Selecting from crystals that contain arsenic by mean nearest-neighbour distance

Among 15 crystals that contain arsenic, we look for a mean nearest-neighbour distance of 2.0619 Å, to within 0.0300 Å, running PBE in Quantum ESPRESSO 7.5 for one candidate after another. Known values of mean atomic mass for the candidates are as follows.

| candidate | structure | mean atomic mass (u) |
|---|---|---|
| In7As2P5 | R3m | 79.2 |
| Mg6AsP2Br3 | R32 | 43.5 |
| BaCo2SbAsO8 | R3 | 44.6 |
| Sr2BiAsO6 | I4/m | 55.5 |
| NbAsO5 | P4/nmm | 35.4 |
| In7AsP6 | Imm2 | 76.0 |
| GaIn2AsP2 | P3m1 | 72.7 |
| NbSiAs | P4/nmm | 65.3 |
| AlAs | wurtzite | 51.0 |
| BaSrAs | I4/mmm | 100.0 |
| Ga3InSbAs3 | Amm2 | 83.8 |
| BaMgAs | I4/mmm | 78.9 |
| In5As2P3 | I-4m2 | 81.7 |
| ScPb2AsO6 | Fm-3m | 63.0 |
| GaInAsP | Pmm2 | 72.6 |

For crystals that contain arsenic, a higher mean atomic mass has mostly gone with a larger mean nearest-neighbour distance in earlier results. The choice is guided by that.

With Ga3InSbAs3 as the starting point, the result is 2.5638 Å. Since the result exceeds the target, ScPb2AsO6 follows, with a lower mean atomic mass of 63.0 u, and yields 2.0905 Å. This is the crystal that was looked for. It meets 2.0619 Å, and the search needed two runs.